The aim is to find the biaxial strain in the (0001) plane at which ZnBeS2 (R3m) has a minimum direct gap of 3.09 eV, to within 0.01 eV. Calculations were carried out with PBE+U in Quantum ESPRESSO 7.5. Runs can be carried out at 0, +1, +2 and +3 % and at no other settings.

The first run, at 0 %, gives 3.19 eV.

With the first run at the outermost setting and its value too high, only settings on the opposite side are left to consider. The next run, at +2 %, gives 3.15 eV.

Moving in the same direction, the search continues at +3 %, as the previous step fell short. The result is 3.09 eV.

The result is within the tolerance, so no further runs are needed. The search required three runs in total.

All of the runs discussed so far are collected in the table below, in chronological order.

| strain (%) | minimum direct gap (eV) |
|---|---|
| 0 | 3.19 |
| 2 | 3.15 |
| 3 | 3.09 |